A crystal with an ionisation energy of 6.9 eV, to within 0.1 eV, is to be found among 8 films with (001) faces. Each candidate is calculated in turn with PBE in SIESTA 5.4.2. The geometries were taken from an earlier relaxation with r2SCAN.

Values of the band gap from earlier calculations are given below for all candidates.

| candidate | crystal structure | film | band gap (eV) |
|---|---|---|---|
| ZrO2(001) | P2_1/c | 5.2 Å | 3.86 |
| MoPbO4(001) | I4_1/a | 6.0 Å | 3.07 |
| RbBSe3(001) | P2_1/c | 5.9 Å | 1.63 |
| BiS2(001) | C2/m | 22.0 Å | 1.19 |
| NaBrO3(001) | P2_13 | 13.3 Å | 4.42 |
| ZrHfO4(001) | P-42_1m | 6.4 Å | 3.97 |
| ZrTiO4(001) | P2_1 | 15.4 Å | 2.60 |
| HfTiO4(001) | C2/m | 19.6 Å | 3.15 |

A trend known from earlier results for films with (001) faces was used: a larger band gap mostly goes with a higher ionisation energy.

The calculation for the first candidate, BiS2(001), yields 5.0 eV.

Since the value is too low, a candidate with a larger band gap is chosen. HfTiO4(001) (3.15 eV) gives 6.5 eV.

The straight line through the two latest results indicates a band gap of about 3.67 eV. Among those left, ZrO2(001), at 3.86 eV, is nearest. It yields 6.9 eV.

The target of 6.9 eV is matched within the tolerance by this crystal, and the search was closed after three runs.